To identify which of 13 crystals that contain aluminium reaches a Debye temperature of 256 K, within 10 K, the candidates are calculated in turn with PBEsol in VASP 6.6.1. The mean atomic mass of each candidate is already known and is listed below.

```
candidate      structure  mean atomic mass (u)
Al2AsP               R3m                    40
Ta2AlCu             Pmmm                   113
ScAlN2              Pmmn                    25
Al4GaInAs6          C222                    62
Al3CoNiPt           P4mm                    66
Al2GaInSb2As2         Pm                    79
AlGa4Sb5            Imm2                    91
AlRu2Si           P4/mmm                    64
AlGa2SbAs2          P3m1                    73
SrAlSnH             P3m1                    59
Al2Ga2InP5         I-4m2                    46
AlGaIn3P5            R3m                    60
La6AlInN2          Fm-3m                   100
```

The choice is guided by earlier results for crystals that contain aluminium, in which those with a higher mean atomic mass mostly have a lower Debye temperature. Al2Ga2InP5 is calculated first and yields 421 K. Since the target has been exceeded, Al3CoNiPt is chosen for its higher mean atomic mass of 66 u, and it gives 421 K. The value lies above the target. The next candidate, AlGa4Sb5, has a higher mean atomic mass (91 u) and yields 261 K. With this result, the search is concluded. This crystal meets the target.